This search asks which pressure gives Sr2CaMoO6 (Fm-3m) a maximum zone-centre phonon frequency without LO shift of 805 cm⁻¹, with a tolerance of 2 cm⁻¹. The answer comes from a series of calculations with PET-OMat-S in UPET. Only 0, 1.5, 3 and 4.5 GPa are available as settings for the runs, and any answer must be chosen from among them.

To get started, we calculate at 4.5 GPa and obtain 838 cm⁻¹. Since the first run sat at the edge of the available settings and its value was too high, all remaining candidates lie on one side. Of these, 1.5 GPa comes next, and it gives 816 cm⁻¹. A straight line through the last two runs reaches the target at about 0.0 GPa. The nearest setting available is 0 GPa, and it gives 805 cm⁻¹. That result is close enough to the target, 805 cm⁻¹, and the search ends after three runs.

The following table sums up each run discussed so far, starting with the earliest.

```
pressure (GPa)  max. phonon at Γ, no LO shift (cm⁻¹)
4.5                                              838
1.5                                              816
0                                                805
```